This section concerns the biaxial strain in the (001) plane needed for the in-plane stress of V2MoO8 (Cmm2) to reach 3.1 GPa, within a tolerance of 0.5 GPa. I ran CHGNet 0.3.0 calculations in the chgnet package at successive settings. Calculations can be carried out only at the following settings: -2, -1, +1 and +2 %.

I started the search at -1 %, which gave -2.4 GPa.

The value obtained so far was too low. Since more stretching needs more tensile stress, I chose +1 % as the next setting, which gave 2.8 GPa. With 2.8 GPa at +1 %, the target of 3.1 GPa is met after two runs in total.